### Finding the pressure that gives BaSrCd4As4 (P-3m1) the wanted density

Which pressure gives BaSrCd4As4 (P-3m1) a density of 6.14 g/cm³, within 0.01 g/cm³? Calculations with PBE in VASP settle this. Only 0, 0.5, 1 and 2 GPa are available as settings for the runs.

We begin with 0 GPa, which gives 5.90 g/cm³. So far the result is too low. We know that pressure raises the density, so the next run uses 0.5 GPa and gives 5.97 g/cm³. Fitting a straight line to the last two runs puts the target near 1.71 GPa. We take 2 GPa, the closest setting, which yields 6.14 g/cm³. That is close enough to the target of 6.14 g/cm³, and the search ends.